**Locating a crystal with a specified minimum direct gap among crystals of space group R3m**

Target: a minimum direct gap of 0.266 eV, within 0.060 eV, among 9 crystals of space group R3m. Candidates are calculated sequentially with HSE06 in VASP 6.6.1. Structural relaxation was carried out separately, using r2SCAN, before the properties were calculated. The mean atomic mass of each candidate is already known and is listed below.

```
candidate    mean atomic mass (u)
AlGa3TlAs5                   81.5
AlGa2In2P5                   55.1
AlGa2In2Sb5                 100.5
SiGe3                        61.5
GaInAsP                      72.6
AlGa2In2As5                  77.1
In5As3P2                     86.1
AlHgAsSe                     95.4
AlGa4P5                      46.1
```

In earlier results for crystals of space group R3m, crystals whose mean atomic mass is higher mostly have a minimum direct gap that is smaller. This trend steers the search.

The search starts with In5As3P2. Its minimum direct gap comes out at 0.703 eV. Too high. The next choice is AlHgAsSe, whose mean atomic mass of 95.4 u is higher, and it yields 1.098 eV. The result for AlHgAsSe moved away from the target, contrary to the rule of thumb, so the mean atomic mass does not determine the outcome on its own. The search continues. Since the value is too high, AlGa2In2Sb5 is tried next because of its higher mean atomic mass of 100.5 u. Its result is 0.309 eV. This crystal meets the target of 0.266 eV, which concludes the search after three runs.